**Setting the minimum direct gap of TiCd2SnO6 (R3) by adjusting the biaxial strain in the (0001) plane**

I ask at which biaxial strain in the (0001) plane the minimum direct gap of TiCd2SnO6 (R3) reaches 2.225 eV, within 0.010 eV, and answer this with PBEsol calculations in VASP. The settings available to me were -2, -1, 0, +1 and +2 %, and I have no results in between.

My first run, at 0 %, gives 2.297 eV. Since the result is too high and one run does not indicate the direction, I add a run at -1 %, which gives 2.356 eV. Drawing a straight line through the two most recent results, I place the target at about +1.2 %. The calculation at +1 %, the closest setting available, yields 2.221 eV. This matches the target of 2.225 eV within the tolerance, so I stopped the search after three runs.